At which strain along [110] under uniaxial stress does the volume per atom of Ba2Hf2SO5 (I4/mmm) come to 16.24 Å³, within 0.01 Å³? We answer this with PBE calculations in VASP. Only the settings -2.25, -1.5, -0.75 and 0 % are available for runs.

At 0 %, the first run gives 16.43 Å³. So far the result is too high, and stretching a crystal usually gives it more volume. The search therefore moves to -1.5 %, giving 16.30 Å³.

A straight line through the last two results meets the target at about -2.19 %, so we run at the nearest available setting, -2.25 %, and get 16.24 Å³. That lies within tolerance of the target of 16.24 Å³. The search ends after three runs.